Among 10 crystals of space group P4/mmm, I want one whose net spin moment per atom is 2.32 μB, within 0.07 μB. I run r2SCAN+rVV10 in the unnamed plane-wave code, one candidate after another. The geometries come from an earlier PBE relaxation.

From previous calculations, the candidates have the following densities of states near the Fermi level:

<table>
<tr><th>candidate</th><th>DOS within 0.2 eV of the Fermi level (states/eV per atom)</th></tr>
<tr><td>SrZrFe2O6</td><td>0.458</td></tr>
<tr><td>Fe4Co3Pt</td><td>0.693</td></tr>
<tr><td>SrHfFe2O6</td><td>0.459</td></tr>
<tr><td>Fe4Co3Ni</td><td>0.723</td></tr>
<tr><td>Mn5Pt2Re</td><td>0.770</td></tr>
<tr><td>SrFe2SnO6</td><td>0.270</td></tr>
<tr><td>Al2CoRh</td><td>0.269</td></tr>
<tr><td>FeNi</td><td>0.595</td></tr>
<tr><td>LaYFe2O6</td><td>0.305</td></tr>
<tr><td>ScTaCo2</td><td>0.523</td></tr>
</table>

Among crystals of space group P4/mmm, a higher density of states near the Fermi level has mostly gone with a larger net spin moment per atom in earlier results. This guides my choice.

1. I begin with SrFe2SnO6 and get a net spin moment per atom of 0.77 μB.
2. That is below the target. Next is Fe4Co3Pt, with a higher density of states near the Fermi level of 0.693 states/eV per atom. Result: 2.31 μB.

That is the crystal sought. I needed two runs to find it.